The maximum zone-centre phonon frequency without LO shift of Pb3Se2S (P-3m1) should come to 193.3 cm⁻¹, within 0.5 cm⁻¹. The biaxial strain in the (0001) plane that achieves this is sought with PET-MAD-S 1.6 in UPET. The available settings are -1.5, -0.75, 0, +0.75 and +1.5 %, and nothing in between can be run.

A first calculation at −1.5 % returns 200.3 cm⁻¹. Already at an end of the range, the first run gave a value that is too high. That leaves settings on one side only. Next is 0 %, which gives 195.6 cm⁻¹. From the last two runs, a linear estimate gives roughly +0.73 %. +0.75 % is the nearest setting on offer, and it yields 193.5 cm⁻¹. This lies within the tolerance. Done in three runs.